At what pressure does Cr2FeRuN (P4/mmm) have a volume per atom of 10.415 Å³, within 0.007 Å³? This is determined by calculation, using PBEsol in GPAW. For this study, calculations are possible at 0, 1.5, 3 and 4.5 GPa and at no other setting.

A first calculation at 0 GPa yields 10.466 Å³.

With the current result too high, the search moves to 3 GPa, because pressure lowers the volume per atom. The new value is 10.369 Å³.

On a linear estimate the target lies at roughly 1.6 GPa, so the next run was at 1.5 GPa. It gives 10.417 Å³.

That is close enough to the target, and the search stops at this point.